# Which pressure gives NaScO2 (R-3m) the lattice parameter c we want?

Calculations with LDA, run in CP2K, are used here to find the pressure that brings the lattice parameter c of NaScO2 (R-3m) to 15.611 Å within 0.020 Å. Here the choice is restricted: a run can be set up at 0, 2, 4 and 8 GPa, but nowhere else.

To begin with, a calculation at 0 GPa yields 15.860 Å.

It is well established that pressure usually shortens the lattice parameters. Given that the current value is too high, 2 GPa is the natural next choice, and it yields 15.728 Å.

A linear estimate puts the target at about 3.8 GPa. With 4 GPa as the closest available setting, the calculation returns 15.608 Å.

That is within the tolerance, so the search ends after three runs.

All the runs mentioned so far appear in the table below, listed in the order in which they were made.

```
pressure (GPa)   c (Å)
0               15.860
2               15.728
4               15.608
```